For ZnCd3Se2S2 (Pmm2), the share of Cd replaced by Hg was sought at which the density equals 6.7 g/cm³, within 0.1 g/cm³. The answer was obtained from Stillinger-Weber calculations in LAMMPS 22 Jul 2025. The settings at which runs are possible are limited to 0, 33.3, 66.7, 83.3 and 100 %.

At 83.3 %, the first run gave 7.0 g/cm³. Too high a value was obtained, and one run does not show which way to go. A second run at 66.7 % gave 6.6 g/cm³. With this result the target of 6.7 g/cm³ is reached within the tolerance, and the search was ended after two runs. From interpolation between the runs, about 70.9 % would be needed for exactly 6.7 g/cm³.